# Lattice parameter c of Si2GeN4 (Pm) as a function of pressure

For Si2GeN4 (Pm), the pressure is sought at which the lattice parameter c equals 7.74 Å within 0.01 Å. All runs use PBEsol in GPAW 26.7.0. Of all possible settings, only 0, 5, 10 and 15 GPa are covered by calculations.

The search begins at 0 GPa, with a result of 7.80 Å. The value so far is too high. Since pressure usually shortens the lattice parameters, the next setting is 5 GPa, on the side this points to. It gives 7.74 Å. That result meets the target of 7.74 Å within the tolerance, so no further runs are needed.